Calculations with PET-OMat-S, run in UPET, are used to find the strain along [010] under uniaxial stress at which Si9SnC2 (Cm) has a volume per atom of 17.43 Å³ to within 0.01 Å³. The choice of setting is confined to -3, -2, -1 and 0 %.

First run: 17.53 Å³ at 0 %. Because stretching a crystal usually gives it more volume, a value that is too high points towards -1 %. That setting yields 17.43 Å³. The result is close enough to the target, and no further runs are needed.